## Finding a desired maximum zone-centre phonon frequency without LO shift among crystals of space group P4/mmm that contain lead

We search 14 crystals of space group P4/mmm that contain lead for a maximum zone-centre phonon frequency without LO shift of 224.64 cm⁻¹. The tolerance is 20.00 cm⁻¹. Candidates are calculated one after the other with PET-OMat-S in UPET.

Earlier calculations provide the following values of bulk modulus.

```
candidate,bulk modulus (GPa)
TiNbPb2O6,172.8
Pb4TeSe2S,42.3
Sc2ZnPb,65.7
Cs2GePbCl6,23.3
Cd7Pb,36.0
Sr2HfPbO6,133.2
Pb2TeS,46.8
Na2PbPN,39.3
Mn6GePb,97.8
NbAlPb2O6,168.2
La6AlPb,38.1
CdPbSe2,48.0
Cs2GePbI6,16.9
CaFe2PbO6,132.4
```

The choice follows a trend from earlier results for crystals of space group P4/mmm that contain lead: where the bulk modulus is higher, the maximum zone-centre phonon frequency without LO shift is mostly higher.

The search begins with CdPbSe2, which gives 109.94 cm⁻¹. Below the target, the search moves to a higher bulk modulus and takes Mn6GePb (97.8 GPa). This gives 279.33 cm⁻¹. A straight line through the last two results puts the target at a bulk modulus of about 81.7 GPa. Of the remaining candidates, Sc2ZnPb comes nearest, at 65.7 GPa. It gives 214.30 cm⁻¹. The result is close enough to 224.64 cm⁻¹, so this is the crystal looked for.